# The uniaxial stress of LaMg (CsCl type) as a function of strain along [001] under uniaxial stress

At which strain along [001] under uniaxial stress does the uniaxial stress of LaMg (CsCl type) reach 0.42 GPa, within 0.05 GPa? I answer this question with calculations using PBE in SIESTA. Calculations are available only at the following settings: -2, -1, +1 and +2 %.

At −1 %, the starting point, the result is −0.28 GPa. It is known that more stretching needs more tensile stress. With the current value too low, this points me towards +2 %, where the result is 0.56 GPa. Since the target is bracketed by the runs at −1 % and +2 %, the next run was at +1 %, between the two. The result is 0.32 GPa. The closest I can get is +1 %, which gives 0.32 GPa. The target of 0.42 GPa lies between the results for +1 % and +2 %, neighbouring settings with no other available setting between them, and neither is within the tolerance. Joining the two results by a straight line, I find the target at about +1.4 %.